The question here is which of 11 sulfur-doped crystals reaches a substitution energy of 1.3 eV, give or take 0.2 eV. We calculated the substitution energy one candidate at a time, using MACE-MPA-0+D3(BJ) in MACE 0.3.16. Here are the changes in volume per atom of all the candidates, as found in earlier calculations.

| candidate | crystal structure | defect | change in volume (%) |
|---|---|---|---|
| MoSe2 | P6_3/mmc | S-doped, cell of 24 atoms | -0.74 |
| GaInN2 | P3m1 | S-doped, +1% biaxial strain in the (0001) plane, cell of 36 atoms | 1.62 |
| ZrO2 | P2_1/c | S-doped, cell of 24 atoms | 2.91 |
| Cd8Te3Se5 | Cm | S-doped, cell of 32 atoms | -0.85 |
| HfTi3O8 | C222 | S-doped, cell of 36 atoms | 1.91 |
| SiGe5N8 | Pm | S-doped, cell of 28 atoms | 3.94 |
| Al3B2P5 | Imm2 | S-doped, cell of 30 atoms | 1.86 |
| SiC | R3m | S-doped, cell of 70 atoms | 1.43 |
| MgZn4CdO6 | P3m1 | S-doped, cell of 36 atoms | 2.67 |
| LiNbO3 | R3c | S-doped, cell of 40 atoms | 2.62 |
| YScAl2N4 | R-3m | S-doped, cell of 32 atoms | 3.42 |

Our choice was guided by earlier results for sulfur-doped crystals, where those with a larger change in volume per atom mostly also have a higher substitution energy. We started with S-doped MoSe2, which gives -0.4 eV. The result is too low. S-doped SiC, with a change in volume per atom of 1.43 %, is a candidate with a larger change in volume per atom, and it gives 1.4 eV. Since this is within the tolerance of the target, we can stop here.